Crystals that contain arsenic screened for a target elastic constant C11

Calculations with PBEsol (VASP 6.6.1) were run on one candidate after the other to find which of 16 crystals that contain arsenic has an elastic constant C11 of 265.22 GPa, with a tolerance of 8.00 GPa.

From earlier calculations, the volume per atom is already known for every candidate. These values are collected below.

```
candidate	volume per atom (Å³)
Al5BAs6 (P3m1)	21.411
Ga3InSb2As2 (P3m1)	27.020
NbAs2 (I4/mmm)	16.329
CaRu2As2 (I4/mmm)	17.719
Mg2HgAs2 (P3m1)	21.470
Al2Ga3SbAs4 (R3m)	23.940
Al3Ga2Sb4As (R3m)	27.732
TaAs2 (I4/mmm)	16.352
SrCa2As2 (P-3m1)	29.753
Al2GaSb2As (P3m1)	27.147
NaSrAs (half-Heusler)	30.400
K2Be2SbAs (P-6m2)	24.773
SrRu2As2 (I4/mmm)	19.094
Mg2AsI (R3m)	31.213
BaRu2As2 (I4/mmm)	20.713
Al5As2P3 (I-4m2)	21.415
```

Among crystals that contain arsenic, a larger volume per atom has mostly gone with a lower elastic constant C11 in earlier results, and the choice of candidates follows this trend. For Mg2HgAs2, the first candidate, the result is 90.76 GPa. Since the value is below the target, the next choice is NbAs2, whose volume per atom is smaller at 16.329 Å³. The result is 270.08 GPa. Because this result lies within the tolerance, this crystal is the one sought, identified after two runs.